For Cd3HgSe2S2 (Cm), the thickness of a film with (010) faces was sought at which the band gap equalled 1.31 eV to within 0.04 eV. All runs used PBE in Quantum ESPRESSO 7.5. Runs were possible only at 4.3, 6.5, 8.6 and 10.8 Å.

The starting point was 6.5 Å. The result was 1.54 eV.

The first value was above the target. A probe at 10.8 Å was made next and yielded 1.14 eV.

With the target between the values at 6.5 Å and 10.8 Å, 8.6 Å was chosen next, giving 1.32 eV.

This satisfied the target value, 1.31 eV, within the tolerance. The search was stopped after three runs.